Searching crystals that contain tin for a target maximum zone-centre phonon frequency without LO shift

Among 11 crystals that contain tin, we want the one that reaches a maximum zone-centre phonon frequency without LO shift of 190.2 cm⁻¹, within 30.0 cm⁻¹. We compute the maximum zone-centre phonon frequency without LO shift with PET-MAD-S 1.6 in UPET, one crystal after another.

Here is the mean atomic mass for all the candidates, known before we begin:

```
candidate	structure	mean atomic mass (u)
LaSn3	Cu3Au type	123.76
Si3SnC4	Pmm2	31.38
Hg2Sn2Te3Se	C2/m	137.55
Cu4SnAs4	P-43m	74.73
Rb2Sn2H5Br	P4/mmm	49.33
SnPbTeS	C2/m	121.39
NaSnBr2F	P4/mmm	64.10
Si3Sn4Pb9	P3m1	151.49
Si7Ge2Sn	R3m	46.06
GaAgSn	R3m	98.77
ZnIrRuSn	P4mm	119.34
```

Here the mean atomic mass helps us. For crystals that contain tin, earlier results show that a higher mean atomic mass mostly means a lower maximum zone-centre phonon frequency without LO shift, so we pick candidates accordingly.

Our first calculation, for Si7Ge2Sn, gives a maximum zone-centre phonon frequency without LO shift of 494.1 cm⁻¹. Too high. We move to a higher mean atomic mass and take GaAgSn, whose mean atomic mass is 98.77 u. It gives 158.6 cm⁻¹. Too low. We move to a lower mean atomic mass and take Cu4SnAs4, whose mean atomic mass is 74.73 u. It gives 262.7 cm⁻¹. Here the search comes up empty. The rule and the data so far tell us to look for a mean atomic mass between 74.73 u and 98.77 u. We go through the remaining candidates, and none of them lies there. Of all the results, the value for GaAgSn, 158.6 cm⁻¹, comes nearest.